Task: find, among 10 crystals of space group I4_1/amd, a crystal whose band gap is 3.373 eV (tolerance 0.200 eV). Method: TASK, program: GPAW, one candidate per run. The structures used here are those relaxed with PBEsol. The following table lists the mean atomic mass of the candidates, which is known beforehand.

| candidate | mean atomic mass (u) |
|---|---|
| YPO4 | 30.6 |
| HfZnN2 | 68.0 |
| SiO2 | 20.0 |
| SnO2 | 50.2 |
| ScPO4 | 23.3 |
| TiO2 | 26.6 |
| MgHfN2 | 57.7 |
| ZnCr2O4 | 33.3 |
| CaHfN2 | 61.6 |
| ZrO2 | 41.1 |

For crystals of space group I4_1/amd, earlier results indicate that the band gap is mostly smaller where the mean atomic mass is higher. The choice of candidates follows this trend. First candidate: CaHfN2, with 0.961 eV. Too low. Next is a crystal with a lower mean atomic mass, namely SnO2 (50.2 u), which gives 3.261 eV. The tolerance is met, and the search ends with this crystal.